## Matching a prescribed defect formation energy within a set of zinc vacancies

Calculations with MACE-MPA-0 in MACE are used, one candidate at a time, to find which of 11 zinc vacancies has a defect formation energy of 1.5 eV to within 0.2 eV.

Listed in the following table is the outward shift of the neighbours of each candidate, as obtained in earlier calculations.

| candidate | crystal structure | defect | mean outward shift of neighbours (Å) |
|---|---|---|---|
| ZnBe3O4 | I-42m | Zn vacancy, +0.5% biaxial strain in the (001) plane, cell of 31 atoms | 0.1 |
| Mg2ZnCdO4 | Cm | Zn vacancy (site 1 of 2), cell of 31 atoms | 0.1 |
| LaZnPd2 | P6_3/mmc | Zn vacancy, cell of 31 atoms | 0.0 |
| Zn3TeO6 | R3 | Zn vacancy (site 1 of 3), cell of 39 atoms | 0.1 |
| Zn4SiSnO8 | I-4 | Zn vacancy, cell of 27 atoms | 0.1 |
| Zn2Ni2SbAs | P4mm | Zn vacancy, cell of 23 atoms | −0.1 |
| Zn3Cd3SeS5 | Cm | Zn vacancy (site 1 of 3), cell of 23 atoms | 0.0 |
| Zr4ZnGeC2 | P-6m2 | Zn vacancy, cell of 31 atoms | 0.0 |
| Zn4CdSeS4 | Imm2 | Zn vacancy (site 4 of 4), cell of 29 atoms | 0.0 |
| Mg3Zn4O7 | R3m | Zn vacancy (site 1 of 4), cell of 41 atoms | 0.2 |
| Zn8Cu5 | I-43m | Zn vacancy (11-fold site), cell of 25 atoms | −0.1 |

The choice of the next candidate draws on earlier results for zinc vacancies: there, a larger outward shift of the neighbours mostly accompanies a higher defect formation energy.

First, the Zn vacancy in Mg2ZnCdO4 is calculated, giving a defect formation energy of 3.3 eV.

Too high a result points to a smaller outward shift of the neighbours, and the Zn vacancy in LaZnPd2, at 0.0 Å, is calculated next, yielding 1.6 eV.

Since the result is close enough to the target of 1.5 eV, this is the crystal sought, found after two runs.